Calculations with PBE+U in VASP were performed for one candidate at a time, in order to identify among 14 crystals that contain phosphorus one whose volume per atom is 12.6 Å³, within 0.5 Å³. For all candidates, the mean atomic mass is known in advance, as listed below.

```
candidate,mean atomic mass (u)
Gd2ZnP3 (Pnma),78.8
NaFeP2O7 (P2_1),23.0
LiCrP2O7 (P2_1),21.2
Mn3P2O10 (P2_1/c),25.8
Gd5Ga2P (Amm2),119.6
EuFe4P2 (P4_2/mnm),62.5
Gd3InP3 (Pnma),97.1
MnFe3P4O16 (Pm),25.1
K2Co2P2O9 (P-1),26.8
Mn2FeP2O8 (P2_1/c),27.4
EuHg2P4 (Fddd),96.7
Gd2Zn2P3 (C2/m),76.9
KCoP2O7 (P-1),24.7
GdMnP (P-62m),81.1
```

Among crystals that contain phosphorus, a higher mean atomic mass has been found in earlier results to go mostly with a larger volume per atom, and the choice of candidates was guided accordingly.

For KCoP2O7, the first candidate, the calculation gave 13.4 Å³.

As the value exceeded the target, LiCrP2O7, whose mean atomic mass is lower at 21.2 u, was calculated next and gave 12.0 Å³.

As the value fell short of the target, NaFeP2O7, whose mean atomic mass is higher at 23.0 u, was calculated next and gave 12.6 Å³.

The result matches the target of 12.6 Å³, and the search among the crystals was ended.